**Adjusting the thickness of a film with (10-11) faces to reach a set ionisation energy in Rb2O (R-3m)**

At which thickness of a film with (10-11) faces does the ionisation energy of Rb2O (R-3m) come to 1.774 eV, within 0.004 eV? This was determined from PBE calculations performed in Quantum ESPRESSO. Runs are available at 7.3, 10.9, 14.6 and 18.2 Å and at no other settings.

The search started at 18.2 Å, where the value obtained was 1.756 eV. An extreme setting was used for the first run, and its value fell short of the target. The remaining candidates therefore all lay to one side of it. Moving to 14.6 Å gave 1.765 eV. The last step moved in the right direction but not far enough, so the next calculation was made further on, at 10.9 Å. It gave 1.776 eV. With this value inside the tolerance, the search was concluded.